**The strain along [0001] under uniaxial stress needed for a chosen Fermi velocity in CuSn (NiAs type)**

For CuSn (NiAs type), which strain along [0001] under uniaxial stress brings the Fermi velocity to 11.189 ×10⁵ m/s, within 0.008 ×10⁵ m/s? We calculate it with LDA, using Elk. The crystal structures were relaxed beforehand with r2SCAN, a different method from the one used here. The settings we can actually compute are -0.5, 0, +0.5 and +1 %, and no others.

At 0 % the result is 11.241 ×10⁵ m/s.

Too high, and with a single point the direction is unclear. A second run at +0.5 % gives 11.189 ×10⁵ m/s. That is within the tolerance, so the search stops here.